Among 10 crystals of space group Pmn2_1, I searched for a mean nearest-neighbour distance of 1.7744 Å within 0.0300 Å, running r2SCAN in VASP for one candidate at a time.

Known beforehand for each candidate is its mean atomic mass:

```
candidate   mean atomic mass (u)
GaBAsN                     42.37
Pt2SiGe                   122.72
SiCN2                      17.03
Ga2AsN                     57.09
AlAgSe2                    73.20
InAlN2                     42.45
VWO5                       44.97
PdPtSi2                    89.42
ZrTiPt2Si2                 97.57
BeSiN2                     16.28
```

The choice is guided by earlier results for crystals of space group Pmn2_1, where a higher mean atomic mass mostly came with a larger mean nearest-neighbour distance.

The calculated mean nearest-neighbour distance of InAlN2, the first candidate, is 1.9453 Å. Above target, so the next candidate has a lower mean atomic mass: SiCN2 at 17.03 u. It gives 1.5385 Å. A linear estimate through the last two runs gives about 31.77 u in mean atomic mass. The closest candidate not yet run is GaBAsN, at 42.37 u. It gives 1.7955 Å. This crystal meets the target within the tolerance. Total: three runs.